Which pressure gives NbAu2 (P6/mmm) a density of 16.984 g/cm³, to within 0.050 g/cm³? LDA runs in SIESTA 5.4.2 settle this. Runs are possible only at the following settings: 0, 4, 8 and 12 GPa.

Starting at 8 GPa, the result is 16.857 g/cm³. So far the value is too low, and pressure raises the density. Hence the next run uses 12 GPa. Result: 17.095 g/cm³. The search ends without a match. Between 8 GPa and 12 GPa the result passes through 16.984 g/cm³, but neither run falls within the tolerance. 12 GPa comes closest with 17.095 g/cm³, and a straight line between the two results suggests about 10.1 GPa.